To find the biaxial strain in the (0001) plane at which TaNbC2 (P-6) has a mean nearest-neighbour distance of 2.128 Å (within 0.002 Å), I did a series of PET-MAD-S 1.6 runs with UPET 0.3.1. Bear in mind that the only settings available for runs are -1.2, 0, +1.2 and +2.4 %.

To begin with I did a run at 0 % and got 2.140 Å. Because stretching a crystal usually moves its atoms apart, a value that is too high tells you which side of the range to search. I therefore went to -1.2 % and got 2.127 Å. That falls within the tolerance, so no further runs were needed. Exactly 2.128 Å would, by interpolation between the runs, correspond to about -1.11 %.